The goal is a density of 5.6 g/cm³, with a tolerance of 0.3 g/cm³, among 11 crystals that contain silicon. We work through them one by one with PET-OMAD-S calculations in UPET. The table gives the mean atomic mass for each candidate, which we have already.

| candidate | structure | mean atomic mass (u) |
|---|---|---|
| WSiGe | C2/m | 94.9 |
| SiGe7 | P3m1 | 67.1 |
| Si2Ge | Imm2 | 42.9 |
| Si3GeC4 | P-43m | 25.6 |
| Mg4SiGeO8 | P3m1 | 23.3 |
| Si2GeSn3N8 | C2 | 42.6 |
| Ir6Si2Ge | P-6 | 142.5 |
| Si2GeSn2 | Imm2 | 73.2 |
| AlAgSiTe2Se2 | C2 | 82.3 |
| Cr3Si | Pm-3n | 46.0 |
| Ca2TiSiO6 | P4/mmm | 25.2 |

For crystals that contain silicon, the mean atomic mass and the density have mostly risen together in earlier results: a higher mean atomic mass, a higher density. That tells us where to look next.

Let's begin with Cr3Si. Its density is 6.9 g/cm³.

Too high. We go to a lower mean atomic mass and take Si2GeSn3N8, whose mean atomic mass is 42.6 u. That gives 5.7 g/cm³.

This is close enough to the target of 5.6 g/cm³, so the search can stop with this crystal.